Which of these 10 crystals that contain silver has a mean nearest-neighbour distance of 2.6459 Å, give or take 0.0200 Å? One candidate at a time, optB86b-vdW calculations in VASP 6.6.1 answer that.

The table lists the known mean atomic mass for each candidate.

```
candidate           mean atomic mass (u)
Ta2Cu3Ag (P3m1)                      110
Ti2Cu3Ag (P3m1)                       66
AgAu3 (I4/mmm)                       175
AgRu (R-3m)                          104
SrGa2Ag3 (P6/mmm)                     92
LiAgB2Te4 (I-4)                       81
Ag3As (Pmm2)                         100
Zn2AlAgSe4 (I-42m)                    73
InAg3 (P-3m1)                        110
Hf2Ag (I4/mmm)                       155
```

Going by earlier results for crystals that contain silver, those with a higher mean atomic mass mostly have a larger mean nearest-neighbour distance. This guides which one to try.

The first candidate is InAg3, and its mean nearest-neighbour distance comes out as 2.9121 Å.

To bring the value down, Ti2Cu3Ag is next, as its mean atomic mass is lower (66 u). The result is 2.6568 Å.

Close enough: this is the crystal that was wanted.